This section determines the pressure at which MgFePbH6 (F-43m) attains a band gap of 0.341 eV, with a tolerance of 0.020 eV. All runs use PBEsol in GPAW 26.7.0. Calculations can be run only at the settings 0, 4, 8 and 12 GPa.

A first calculation at 0 GPa gives 0.567 eV.

The opening run sat at one end of the range of settings. Its value is too high. This leaves only the settings on one side. The search continues with 4 GPa, which yields 0.445 eV.

By a linear estimate, the target lies at about 7.4 GPa. The closest setting we can use is 8 GPa, which gives 0.328 eV.

This value is close enough to the target of 0.341 eV. No further run is needed.

All of these runs are collected in the following table. They appear in the order in which they were carried out.

| pressure (GPa) | band gap (eV) |
|---|---|
| 0 | 0.567 |
| 4 | 0.445 |
| 8 | 0.328 |